## Search among crystals that contain strontium for a target electronic permittivity

Which of 12 crystals that contain strontium has an electronic permittivity of 3.9, within 0.1? The search answers this by calculating one candidate at a time with r2SCAN+D3(BJ) in the unnamed plane-wave code. For each candidate, the band gap is already known from previous calculations. The table collects these values.

| candidate | structure | band gap (eV) |
|---|---|---|
| SrTiO3 | cubic perovskite | 2.282 |
| SrCa2F6 | I4/mmm | 7.771 |
| SrO2 | Cmcm | 3.039 |
| SrMgTi2O6 | Fm-3m | 2.389 |
| Ba2SrO3 | Cmcm | 3.062 |
| BaSrZrPdO6 | F-43m | 1.624 |
| SrTiO3 | R3c | 2.452 |
| Sr2SiGeO6 | Fm-3m | 2.226 |
| Sr4CaO5 | I4/m | 3.864 |
| BaSrCa2Nb2O9 | P-3m1 | 3.622 |
| BaSrTe2 | P4/mmm | 2.021 |
| BaSr2O3 | Cmcm | 3.186 |

Within crystals that contain strontium, the electronic permittivity is mostly lower where the band gap is larger. This rule from earlier results directs the search. A first calculation for BaSrZrPdO6 yields an electronic permittivity of 6.1. This is above the target. The next crystal is Sr4CaO5, whose band gap of 3.864 eV is larger. It gives 3.5. By a straight line through the last two points, the target lies near a band gap of 3.519 eV. Of the candidates left, BaSrCa2Nb2O9 is closest, with 3.622 eV. It yields 3.7. The value is below the target. The next candidate should have a smaller band gap. BaSr2O3 has 3.186 eV, and it gives 3.9. The tolerance is met. The search ends after four runs.